## Screening crystals that contain strontium for a given transverse speed of sound

The task is to find, among 13 crystals that contain strontium, one with a transverse speed of sound within 0.080 km/s of 3.253 km/s. Each candidate requires a separate MACE-MPA-0 calculation in MACE 0.3.16.

The mean nearest-neighbour distance of each candidate is known from earlier calculations and is listed below.

```
candidate	mean nearest-neighbour distance (Å)
Sr2NbSnO6 (P4/m)	2.176
Sr2HfTaO6 (P4/mmm)	2.207
K5Sr2P3 (Fmmm)	3.270
Ba2SrPb3O9 (Pm)	2.299
BaSrSb4O12 (P2/m)	2.090
Sr3Hf2NbO9 (P4/mmm)	2.227
SrMgCuBi2 (P3m1)	2.944
Sr3Ta2NbO9 (P-3m1)	2.185
SrGe2PbO6 (Fm-3m)	2.106
Sr3ZnO (Pm-3m)	2.808
SrNb2PbO6 (Fm-3m)	2.222
SrNb2SnO6 (P4/mmm)	2.208
SrY4PbO8 (Amm2)	2.296
```

For crystals that contain strontium, earlier results indicate that the transverse speed of sound is mostly lower where the mean nearest-neighbour distance is larger. The search uses this as a guide.

1. Run 1: SrGe2PbO6, 3.654 km/s.
2. The result exceeds the target. The next candidate has a larger mean nearest-neighbour distance: Ba2SrPb3O9 (2.299 Å), giving 1.705 km/s.
3. A linear estimate gives about 2.146 Å for the mean nearest-neighbour distance required. Among the candidates not yet calculated, Sr2NbSnO6 is closest at 2.176 Å. Its result is 3.472 km/s.
4. From a straight line through the two latest results, the mean nearest-neighbour distance sought is about 2.191 Å, so Sr3Ta2NbO9, whose mean nearest-neighbour distance of 2.185 Å is nearest among those remaining, is calculated next. It gives 3.234 km/s.

With this result the crystal matches the target of 3.253 km/s within the tolerance, and the search stops.